# Biaxial strain in the (110) plane required for a target mean nearest-neighbour distance in NbW (I4_1/amd)

This entry documents a search for the biaxial strain in the (110) plane at which NbW (I4_1/amd) attains a mean nearest-neighbour distance of 2.71 Å (tolerance 0.01 Å), using PBE in VASP. Results exist for the settings -3, -2, -1 and 0 % only. Intermediate settings were not computed.

A first calculation at 0 % gives 2.80 Å.

As stretching a crystal usually moves its atoms apart, and the value obtained so far was too high, the search continued with -2 %. The result was 2.75 Å.

On a straight line through the last two results, the target lies at approximately -3.6 %. At -3 %, the closest available setting, the value is 2.72 Å.

As the result falls within the tolerance, the search is complete.